Among 14 crystals of space group P3m1, one is to be found whose mean nearest-neighbour distance equals 2.5318 Å within a tolerance of 0.0200 Å. The candidates are calculated one after another, with PBEsol in VASP. For all candidates, the mean atomic mass is known in advance. The values are as follows.

| candidate | mean atomic mass (u) |
|---|---|
| AlB2SbP2 | 38.72 |
| TiTaNbN3 | 60.62 |
| LiCuBrCl | 46.46 |
| Co5Ni4Pd | 63.59 |
| FeMoAsP | 64.42 |
| SiGe4Sn | 72.89 |
| InCoCu | 79.10 |
| TaWMo3As5 | 102.72 |
| Sn2PbTe2Se | 129.80 |
| WSnC2 | 81.64 |
| AlGa2PN2 | 37.57 |
| Mg6TeSe4S | 51.78 |
| EuGeP2 | 71.63 |
| Al2CuPt2 | 101.53 |

For crystals of space group P3m1, earlier results indicate that the mean nearest-neighbour distance is mostly larger where the mean atomic mass is higher. This trend is used in choosing the next candidate.

The first candidate is TiTaNbN3, and its mean nearest-neighbour distance is found to be 2.1452 Å. Since the result falls short of the target, the next candidate should have a higher mean atomic mass. Al2CuPt2 is chosen (101.53 u), and 2.4815 Å is obtained. From a linear estimate based on the last two results, the target should be met at a mean atomic mass near 107.65 u. The closest candidate left is TaWMo3As5, with 102.72 u, for which 2.5455 Å is obtained. This crystal is therefore the one sought, and the search is ended.